## Finding a target effective electron mass among crystals that contain oxygen

Here is how I searched the 10 crystals that contain oxygen for one with an effective electron mass of 0.407 mₑ, to within 0.010 mₑ. Each effective electron mass was calculated separately with PBEsol in SIESTA 5.4.2. The table below lists the band gap of each candidate, taken from earlier calculations.

```
candidate	band gap (eV)
Ca2PbO4 (I4/mmm)	1.116
Li3BiO4 (I-42m)	1.282
MgZnGa4O8 (F-43m)	2.761
ZnGa4CdO8 (F-43m)	1.941
HfSi2GeO8 (Imm2)	2.513
ZnPb2O3 (Immm)	0.477
LuTaO4 (Pnc2)	3.582
CsCaHfNbO6 (F-43m)	2.339
Sc2Ga2SiO8 (C2/m)	3.115
Sr2CdSi2O7 (P-42_1m)	3.496
```

Among crystals that contain oxygen, a larger band gap has mostly gone with a larger effective electron mass in earlier results, which helped decide which candidate to try.

1. I started with Li3BiO4, whose effective electron mass came out at 0.462 mₑ.
2. This was too high, which called for a smaller band gap. I chose Ca2PbO4 at 1.116 eV, and the result was 0.412 mₑ.

That matches 0.407 mₑ, so this crystal is the one the search was after.